We look for a crystal with a volume per atom of 13.3 Å³, within 0.1 Å³, among 11 crystals of space group P4_322 that contain oxygen. Candidates are calculated one at a time with PBE+U, using VASP 6.6.1.

Below is a table of the candidates and their known mean atomic mass.

| candidate | mean atomic mass (u) |
|---|---|
| LiFeWO4 | 44.4 |
| LiNbCoO4 | 31.8 |
| NaTaNiO4 | 46.7 |
| NbCoAgO4 | 46.2 |
| NaMnRuO4 | 34.7 |
| MnHgSbO4 | 63.0 |
| NaCoBiO4 | 50.7 |
| NaVSbO4 | 37.1 |
| LiCrIrO4 | 45.0 |
| FeAgSbO4 | 49.9 |
| LiVCdO4 | 33.5 |

Among crystals of space group P4_322 that contain oxygen, a higher mean atomic mass has mostly gone together with a larger volume per atom in earlier results, and the search uses this to choose the next candidate.

A first calculation for NaMnRuO4 gives a volume per atom of 12.2 Å³. This is too low, so the next candidate has a higher mean atomic mass: LiFeWO4, whose mean atomic mass is 44.4 u. It gives 11.9 Å³. Contrary to the rule of thumb, LiFeWO4 moved the result further from the target. This shows that the mean atomic mass is not all that matters. We continue. Since the value is too low, the next choice is NaCoBiO4, with a higher mean atomic mass of 50.7 u. The result is 13.5 Å³. From the last two results, a straight line reaches the target at a mean atomic mass of roughly 49.9 u. The remaining candidate closest to this is FeAgSbO4, at 49.9 u, and it gives 13.3 Å³. That value is close enough to 13.3 Å³, so this crystal is the one sought, found after four runs.